We search for the strain along [110] under uniaxial stress that brings the minimum direct gap of BaTiO3 (cubic perovskite) to 1.840 eV. The tolerance is 0.009 eV. All runs use PBE in the unnamed code. Calculations can be done for -2.4, -1.6, -0.8 and 0 % and for no other setting.

First run: at 0 %, the value is 1.902 eV. The first run at an extreme setting gave a value that was too high. This leaves settings on one side only. We therefore try -0.8 %. The result is 1.859 eV. The direction was right, the step too short. So we continue to -2.4 %. The result is 1.762 eV. The target lies between the results at -2.4 % and -0.8 %. The next run is at -1.6 %, between the two. It gives 1.812 eV. Between -1.6 % and -0.8 % the result passes the target of 1.840 eV. Still, neither setting comes within the tolerance. We report -0.8 %, with 1.859 eV, as the closest. The target would be reached at about -1.12 % on a straight line between them.